Our goal is a maximum gap near the Fermi level of 0.83 eV, within 0.08 eV, among 13 silicon-doped crystals. We compute the maximum gap near the Fermi level of one candidate after another with PBEsol in GPAW.

Earlier calculations give the distance to the site's neighbours of each candidate:

\begin{tabular}{lrrr}
\hline
candidate & crystal structure & defect & mean distance to neighbours (Å) \\
\hline
AlGa2Sb2As & Imm2 & Si-doped, cell of 30 atoms & 2.54 \\
GaBAs2 & R3m & Si-doped, cell of 28 atoms & 2.34 \\
GePbB2O6 & R-3 & Si-doped, cell of 40 atoms & 1.71 \\
AlAgAs2P2 & C2 & Si-doped, cell of 24 atoms & 2.38 \\
Al3In2As3P2 & R3m & Si-doped, cell of 30 atoms & 2.45 \\
CdTe & zinc blende & Si-doped, cell of 32 atoms & 2.53 \\
GeB12C2 & Cm & Si-doped, cell of 30 atoms & 2.12 \\
BiSbTe3 & – & Si-doped, sheet, cell of 30 atoms & 2.82 \\
AlF3 & R-3c & Si-doped, cell of 32 atoms & 1.89 \\
B12AsP & R3m & Si-doped, cell of 56 atoms & 2.02 \\
Li2AlInSe4 & I-4 & Si-doped, cell of 32 atoms & 2.40 \\
Ge3SnSe8 & P-4 & Si-doped, cell of 24 atoms & 2.29 \\
Ge3N4 & Fd-3m & Si-doped, cell of 28 atoms & 1.82 \\
\hline
\end{tabular}

Earlier results for silicon-doped crystals show that those with a larger distance to the site's neighbours mostly have a smaller maximum gap near the Fermi level. We use this to guide the choice.

We start with Si-doped CdTe, whose maximum gap near the Fermi level comes out at 0.54 eV.

The value is too low. Next comes Si-doped Al3In2As3P2, whose distance to the site's neighbours of 2.45 Å is smaller, and it gives 0.82 eV.

This is the crystal we are looking for, so the search stops here.